**NbMoS4 (single layer): adjusting biaxial strain in its plane to obtain a required mean nearest-neighbour distance**

At which biaxial strain in its plane does the mean nearest-neighbour distance of NbMoS4 (single layer) reach 2.4413 Å, within 0.0020 Å? This is determined here through SevenNet-l3i5 calculations in SevenNet. The runs were restricted to 0, +1, +2 and +4 %, and no other settings can be evaluated.

At +2 %, the initial calculation yields 2.4486 Å.

At this stage the result is too high. It is known that stretching a crystal usually moves its atoms apart. The search therefore moves to +1 %, where the value is 2.4407 Å.

This meets the target within the tolerance. The search concludes after two runs.